### Screening films that contain arsenic by electron affinity: a guide for beginners

This search asks which of 11 films that contain arsenic reaches an electron affinity of 4.455 eV, with a tolerance of 0.050 eV. The calculations use r2SCAN+D3(BJ) in GPAW 26.7.0 and treat the candidates one by one. Before these calculations, the crystal structures had already been relaxed with a different method, PBEsol. For each candidate we also know the band gap from previous calculations. These values are collected in the following table.

```
candidate            crystal structure                    film  band gap (eV)
GaInAsN(11-20)                    P3m1                   7.2 Å           0.35
Al2Ga2In2As3P3(100)                  –   8 Å, P at the surface           1.36
AlGaInAs3(100)                       –  8 Å, As at the surface           1.26
Al3AsP2(11-20)                    P3m1                   9.8 Å           1.19
Ga5As3P2(100)                     Imm2                   7.9 Å           1.36
InAs(110)                  zinc blende                   6.5 Å           0.63
LiAsSe2(010)                        Cc                   5.4 Å           1.16
Al2GaAs2P(11-20)                  P3m1                   5.9 Å           0.58
In2AsP(11-20)                     P3m1                   8.4 Å           1.66
Ga3As2P(10-10)                  P6_3mc                   3.4 Å           2.20
BaZn2As2(101)                   I4/mmm                   3.9 Å           0.83
```

Earlier work on films that contain arsenic shows a trend that helps here, since a larger band gap tends to come with a smaller electron affinity. Following this trend, we can pick the next candidate more sensibly.

We begin with Ga5As3P2(100), whose electron affinity comes out as 4.025 eV.

To bring the value up toward the target, we pick a crystal with a smaller band gap, namely BaZn2As2(101) with 0.83 eV. It yields 3.256 eV.

Contrary to the rule, BaZn2As2(101) takes us further from the target. Clearly the band gap alone does not decide the outcome, so we carry on. Since the result is too low, the next candidate should have a smaller band gap. GaInAsN(11-20), at 0.35 eV, gives 4.445 eV.

With this result we have found the crystal we were after, and no further calculations are needed. In total, the search for 4.455 eV took three runs.